This section follows a search through 10 crystals that contain tin for a minimum direct gap of 1.7 eV, with a tolerance of 0.1 eV, where each candidate was calculated in turn with rSCAN in GPAW. The geometries were taken from an earlier relaxation with r2SCAN. The following table gives the known mean atomic mass of each candidate.

| candidate | mean atomic mass (u) |
|---|---|
| KBaNbSnO6 (F-43m) | 48 |
| GeSnSeS (R3m) | 76 |
| SnC (wurtzite) | 65 |
| SnF3 (Fm-3m) | 44 |
| SnO2 (rutile) | 50 |
| Cu2ZnSnS4 (Pmn2_1) | 55 |
| Cu2ZnSnS4 (I-4) | 55 |
| KSnP (P6_3mc) | 63 |
| Si7Sn (Amm2) | 39 |
| Si2GeSnO8 (C2) | 31 |

For crystals that contain tin, previous results indicate that the minimum direct gap is mostly smaller when the mean atomic mass is higher, and the search made use of this.

The first calculation, for SnC, gives a minimum direct gap of 1.2 eV. As the result falls short of the target, KSnP, with a lower mean atomic mass of 63 u, is calculated next and gives 1.2 eV. To raise the value, the search moves to a lower mean atomic mass and takes Cu2ZnSnS4 (Pmn2_1) (55 u), which gives 0.4 eV. With Cu2ZnSnS4 (Pmn2_1), the value moves away from the target rather than toward it, so the mean atomic mass cannot be the whole story. The search therefore continues. Since the result lies below the target, the next candidate has a lower mean atomic mass. It is SnF3, at 44 u, and it gives 3.9 eV. From a straight line through the last two results, the target should lie at a mean atomic mass of about 51 u. Among the remaining crystals, SnO2, at 50 u, is closest and gives 1.7 eV. This is the crystal the search was looking for, so no further candidates were examined.